Which of 11 crystals of four elements has a transverse speed of sound of 3.9 km/s, within 0.1 km/s? The transverse speed of sound is calculated with PET-OMat-S in UPET, one candidate at a time. From previous calculations, the volume per atom of each candidate is as follows.

```
candidate   structure  volume per atom (Å³)
AlGa3InSb5         Pm                31.342
AlGaNiRu         P4mm                13.025
ZrWMoC2           R3m                12.896
Ta6ZnBeGa2       Amm2                16.137
HfW2MoN4           Pm                10.647
VCo8Si2Ge          Pm                11.008
Co4NiRuGe4     P4/mmm                12.435
TiNbCrN3        P-3m1                 9.789
TiNb4CN4          R3m                10.878
ZrWSiN            R3m                14.467
MnNi4Pd2Pt       P4mm                12.934
```

Earlier results for crystals of four elements show that those with a larger volume per atom mostly have a lower transverse speed of sound. Used this to choose the next candidate.

1. Run 1: VCo8Si2Ge, with a transverse speed of sound of 3.4 km/s.
2. Since the last result is too low, tried TiNbCrN3 (a smaller volume per atom, 9.789 Å³) and got 4.3 km/s.
3. That is above the target. Moved to a larger volume per atom with TiNb4CN4, at 10.878 Å³. Result: 3.9 km/s.

This is the crystal sought (target 3.9 km/s). Search stopped after three runs.